At which strain along [11-20] under uniaxial stress does In3Ni2 (P-3m1) reach a transverse strain of 0.221 %, within 0.040 %? We answer this with MACE-MPA-0 calculations in MACE. The available settings are -1.6, -0.8, +0.8 and +1.6 %, and runs are limited to these.

First, at +0.8 %: −0.218 %. Next comes −1.6 %, chosen because a crystal that is stretched in one direction usually shrinks across it and the value so far is too low. This run gives 0.474 %. A straight line through the last two runs reaches the target at about −0.72 %. The nearest available setting is −0.8 %, which gives 0.230 %. Since this falls within the tolerance, no further run is needed.